**Which of the crystals that contain carbon has the wanted effective electron mass**

The task here is to find, among 14 crystals that contain carbon, a crystal whose effective electron mass is 1.6 mₑ within 0.1 mₑ. Each candidate is calculated in turn with r2SCAN in GPAW. We begin from the band gap of the candidates, taken from earlier calculations and given in the table that follows.

| candidate | structure | band gap (eV) |
|---|---|---|
| Li2CO3 | C2/m | 5.32 |
| GePbC2 | P-4m2 | 0.56 |
| Na4PC4N3 | Fmm2 | 3.58 |
| CaCdC2O6 | P2_1/c | 4.45 |
| CaAl2C2 | P-3m1 | 1.16 |
| Sc3C2Cl | P-3m1 | 0.81 |
| Si3CO8 | C2/m | 3.57 |
| CaP2C | R-3m | 0.96 |
| NaCO2 | P2_1/c | 3.80 |
| Tl2CO3 | P6_3/mcm | 0.84 |
| K2SrC2O6 | R-3m | 4.50 |
| Si3CO8 | P3 | 6.39 |
| Ge7C5 | R3 | 0.69 |
| Si8Ge7C | C2 | 0.60 |

For crystals that contain carbon, earlier results indicate that the effective electron mass is mostly larger where the band gap is larger. The choice of candidates follows this trend.

1. Our first calculation is for Li2CO3, and the result is 2.1 mₑ.
2. Since the value is too high, we choose NaCO2, which has a smaller band gap of 3.80 eV. The calculation yields 2.5 mₑ.
3. Contrary to the rule of thumb, NaCO2 takes us further from the target. The band gap evidently does not decide the matter alone, and we continue. We are above the target, so a crystal with a smaller band gap comes next. For CaP2C, with 0.96 eV, the value is 0.8 mₑ.
4. To raise the value, the next candidate is Si3CO8 (C2/m), with a larger band gap, namely 3.57 eV. Its result is 0.8 mₑ.
5. Since the value is too low, we choose Na4PC4N3, which has a larger band gap of 3.58 eV. The calculation yields 1.6 mₑ.

This value lies within the tolerance of the target, so this crystal is the one we were looking for.